### Search over biaxial strain in the (0001) plane for a target maximum zone-centre phonon frequency without LO shift of Ga2BAs3 (P3m1)

I wanted to find the biaxial strain in the (0001) plane at which the maximum zone-centre phonon frequency without LO shift of Ga2BAs3 (P3m1) reaches 416.8 cm⁻¹, within 0.6 cm⁻¹, using MACE-MPA-0 calculations in MACE 0.3.16. I can only run calculations at the following settings: -1, 0, +1 and +2 %.

I began with a run at 0 %, which gave 420.2 cm⁻¹. With the value too high and only one run done, I chose -1 % as a probe. It gave 416.4 cm⁻¹. The result lies within the tolerance of the target, so no further runs are needed. The exact target of 416.8 cm⁻¹ corresponds to roughly -0.89 %, interpolated between the runs.